Strain along [0001] under uniaxial stress needed for the target volume per atom of ScAlN2 (P3m1)

The task is to find the strain along [0001] under uniaxial stress giving ScAlN2 (P3m1) a volume per atom of 12.28 Å³, to within 0.01 Å³. Runs are done with SevenNet-l3i5+D3(BJ) in SevenNet. Calculations can be run at -0.75, 0, +0.75 and +1.5 % and at no other settings.

We start at −0.75 % and obtain 12.25 Å³. So far the result is too low, and stretching a crystal usually gives it more volume. The search therefore moves to 0 %, giving 12.28 Å³. The target, 12.28 Å³, is met within tolerance. Search complete.